One candidate at a time, MS2 calculations in VASP 6.6.1 are used to find which of 11 crystals of space group I-4m2 that contain oxygen reaches a formation energy of -2.65 eV/atom, to within 0.04 eV/atom. For every candidate the mean atomic mass is known beforehand. It is given below.

\begin{tabular}{lr}
\hline
candidate & mean atomic mass (u) \\
\hline
HfSi2GeO8 & 36.27 \\
TaWO4 & 71.46 \\
HfTiSi2O8 & 34.21 \\
HfGeO4 & 52.52 \\
Y2VAsO8 & 35.97 \\
Hf2SiGeO8 & 48.81 \\
VWO4 & 49.80 \\
TiWO4 & 49.28 \\
GeSnO4 & 42.56 \\
NbWO4 & 56.79 \\
HfSi2SnO8 & 40.11 \\
\hline
\end{tabular}

Earlier results for crystals of space group I-4m2 that contain oxygen show that those with a higher mean atomic mass mostly have a higher formation energy. This trend, which holds for crystals of space group I-4m2 that contain oxygen, was used to guide the choice. The search begins with TaWO4, which gives -2.25 eV/atom. The value exceeds the target. A lower mean atomic mass is chosen, that of HfGeO4 (52.52 u), giving -2.66 eV/atom. This crystal is the one sought, and the search ends here.